### Finding the share of Ni replaced by Zn that gives TiNi4SiO8 (F-43m) a chosen lattice parameter a

The target is a lattice parameter a of 8.2473 Å for TiNi4SiO8 (F-43m), within 0.0010 Å, and the variable to adjust is the share of Ni replaced by Zn. Each run was a calculation with rigid-ion Morse in LAMMPS. For this part of the report, the only settings that could be modelled were 0, 25, 50, 75 and 100 %.

A first run was made at 75 %, and the result is 8.2417 Å. The result is too low, and a second point is needed to know which way to go. At 100 % the value is 8.2359 Å.

A linear estimate from the last two runs puts the target at roughly 51 %, so the next run was at 50 %, the closest setting available. It gives 8.2473 Å. Since this is within the tolerance, the search stopped at this point, having taken three runs.